Which biaxial strain in the (001) plane brings the density of TaNbAsP (Imm2) to 9.301 g/cm³, give or take 0.010 g/cm³? Runs with PBE in VASP 6.6.1 settle it. The available runs cover 0, +0.8, +1.6 and +2.4 % and nothing in between.

Starting from 0 %, the calculation gives 9.380 g/cm³. The value so far is too high. Since stretching a crystal usually lowers its density, the next setting to try is +1.6 %, which gives 9.221 g/cm³.

A linear estimate based on the last two runs lands at about +0.79 %, so the next run uses +0.8 %, the nearest available setting. It gives 9.301 g/cm³. This result falls inside the tolerance, and the search stops here.

All of the runs discussed above are gathered here in the order they were performed.

<table>
<tr><th>strain (%)</th><th>density (g/cm³)</th></tr>
<tr><td>0</td><td>9.380</td></tr>
<tr><td>1.6</td><td>9.221</td></tr>
<tr><td>0.8</td><td>9.301</td></tr>
</table>